For LuYSi2O7 (C2/m), the volume per atom depends on the biaxial strain in the (100) plane. This search finds the biaxial strain in the (100) plane that gives a volume per atom of 12.76 Å³, within 0.01 Å³. The calculations are done with r2SCAN in VASP. Calculations are restricted to the settings -1.5, -1, -0.5 and 0 %.

The starting setting is 0 %. The calculated value there is 12.82 Å³. The value so far is too high. Since stretching a crystal usually gives it more volume, the next setting is taken from the side this points to. That setting is -0.5 %. It gives 12.76 Å³. This value lies within the tolerance. The search is complete after two runs.